At which biaxial strain in the (0001) plane does the minimum direct gap of Ga3InO6 (R3) reach 2.320 eV, within 0.030 eV? Calculations with LDA in SIESTA are used to answer this. Calculations are available at 0, +1, +2 and +3 % and at no other settings.

We begin at +2 %, where the calculation yields 2.229 eV. Too low as it stands, the result leaves open which direction to take, so a second calculation follows at 0 %. It yields 2.485 eV. Fitting a straight line to the last two runs gives an estimate of about +1.3 % for the target. With +1 % as the nearest available setting, the result is 2.371 eV. Although the results for the neighbouring settings +1 % and +2 % enclose the target of 2.320 eV, both remain outside the tolerance. The best of them is +1 %, which gives 2.371 eV. By linear interpolation the target would be reached at about +1.4 %.